Search among crystals that contain niobium for a wanted density

One candidate at a time, the density is calculated with PBE in VASP 6.6.1 until one of 10 crystals that contain niobium gives 7.66 g/cm³ within 0.40 g/cm³. Listed below, the mean atomic mass of every candidate, known beforehand.

\begin{tabular}{lrr}
\hline
candidate & structure & mean atomic mass (u) \\
\hline
TaNb2Si9C12 & P31m & 32 \\
Ta5NbSb2 & P-4m2 & 155 \\
TiTaNbC3 & I4mm & 60 \\
TiNbN2 & Imma & 42 \\
Cs4NbBiCl12 & R-3m & 70 \\
Ta5NbC2N4 & Cm & 90 \\
TaNbSbAsO10 & Amm2 & 45 \\
Ta5Nb & Pmmm & 166 \\
Ba2NbRuO6 & Fm-3m & 56 \\
TiTaNbNi9 & P4mm & 71 \\
\hline
\end{tabular}

Earlier results for crystals that contain niobium show that a higher mean atomic mass mostly goes with a higher density. This guides the choice of the next candidate.

Starting with Cs4NbBiCl12, the density comes out as 3.15 g/cm³.

Being below the target, this result points to a crystal with a higher mean atomic mass. Ta5NbC2N4, whose mean atomic mass is 90 u, gives 12.66 g/cm³.

A straight line through the last two results puts the target at a mean atomic mass of about 79 u. Nearest among those left: TiTaNbNi9 (71 u), giving 9.59 g/cm³.

End of search, three runs in total. By the results and the rule used to choose candidates, the mean atomic mass sought lies between 70 u and 71 u. No untried candidate has a mean atomic mass in this window. Closest: TiTaNbNi9, with 9.59 g/cm³.